Finding the strain along [001] under uniaxial stress that gives Hf4N3 (I4/mmm) the volume per atom I want

Which strain along [001] under uniaxial stress brings the volume per atom of Hf4N3 (I4/mmm) to 13.18 Å³, within 0.01 Å³, can be answered with PET-OMat-S calculations in UPET 0.3.1, and that is what was done here. The calculations can only be done at -1.5, -0.75, 0, +0.75 and +1.5 %, not at values in between.

At 0 %, the first result is 13.27 Å³. Because stretching a crystal usually gives it more volume, a result that is too high points toward -0.75 %. Running that setting gives 13.22 Å³. From a straight line through the last two runs, the target should be met at around -1.35 %. The closest setting is -1.5 %, and it gives 13.16 Å³. The target of 13.18 Å³ lies between the results for -1.5 % and -0.75 %, which are neighbouring settings, but neither result is within the tolerance. The closest is -1.5 % at 13.16 Å³, and a straight line between the two results would reach the target at about -1.25 %.